# Choice of biaxial strain in the (001) plane for a target mean nearest-neighbour distance in Si4Ge4PbC (Imm2)

The question is which biaxial strain in the (001) plane gives Si4Ge4PbC (Imm2) a mean nearest-neighbour distance of 2.343 Å, allowing a deviation of 0.001 Å. I answer it with the unnamed code, at the r2SCAN level. I can only run calculations at the following settings: 0, +1, +2 and +3 %.

At 0 % the result is 2.313 Å. Because stretching a crystal usually moves its atoms apart, a value that is too low tells me which side to search. I choose +2 % and obtain 2.333 Å.

A straight line through the last two runs reaches the target at about +3.0 %. The nearest setting available is +3 %, which gives 2.343 Å. This result lies close enough to 2.343 Å, and the search ends after three runs.

I list all runs described above in the order in which I made them.

| strain (%) | mean nearest-neighbour distance (Å) |
|---|---|
| 0 | 2.313 |
| 2 | 2.333 |
| 3 | 2.343 |